**Notes on share of Se replaced by S and the target mean nearest-neighbour distance of Zn3Be2Te3Se2 (R3m)**

The mean nearest-neighbour distance of Zn3Be2Te3Se2 (R3m) should come to 2.4127 Å (tolerance 0.0040 Å). The share of Se replaced by S is varied, and each setting is calculated with PBE in the unnamed plane-wave code. The available settings are 0, 25, 50, 75 and 100 %, and no others can be run.

Beginning with 0 %, the value comes out at 2.4289 Å. With the first run at the end of the range and the result too high, the search can only go one way. 50 % comes next and gives 2.3852 Å. Drawing a straight line through the two latest results points to roughly 19 %. At 25 %, the nearest setting, the value is 2.4099 Å. That is within the tolerance of the target, so the search stops here.

For reference, here is the full list of runs so far, oldest first.

| share replaced (%) | mean nearest-neighbour distance (Å) |
|---|---|
| 0 | 2.4289 |
| 50 | 2.3852 |
| 25 | 2.4099 |